# A target elastic constant C11 among crystals that contain nickel

Which crystal, of 14 crystals that contain nickel, reaches an elastic constant C11 of 113 GPa, within 8 GPa? Candidates are calculated singly with PET-OMat-S in UPET 0.3.1.

Earlier calculations give the volume per atom of each candidate:

| candidate | structure | volume per atom (Å³) |
|---|---|---|
| CoNi3Pt4 | P4mm | 13.386 |
| Al4Co4NiRu | P4/mmm | 11.925 |
| NiMoGe4 | R-3m | 16.794 |
| MnCoNiGe | F-43m | 12.001 |
| Co2NiPtAs2 | P-62m | 13.344 |
| Ni7RuSi4 | P-3m1 | 11.227 |
| Fe11Ni | P-6m2 | 10.312 |
| Ni3Ag4Rh | R3m | 14.666 |
| Ni3Pt2Si3Ge2 | P3m1 | 15.508 |
| LuNiSb | half-Heusler | 20.401 |
| TiNiIrRu | P4mm | 13.815 |
| NiWMo | P3m1 | 14.577 |
| Fe2Co3Ni2 | I4mm | 11.080 |
| TiTaNb2Ni8 | R3m | 12.849 |

For crystals that contain nickel, earlier results link a larger volume per atom to a lower elastic constant C11 in most cases, which helps pick the next candidate. The search starts with TiNiIrRu, which gives 178 GPa. The result exceeds the target, so a crystal with a larger volume per atom follows. Ni3Pt2Si3Ge2, with 15.508 Å³, gives 118 GPa. This is the crystal that was looked for, so the search ends.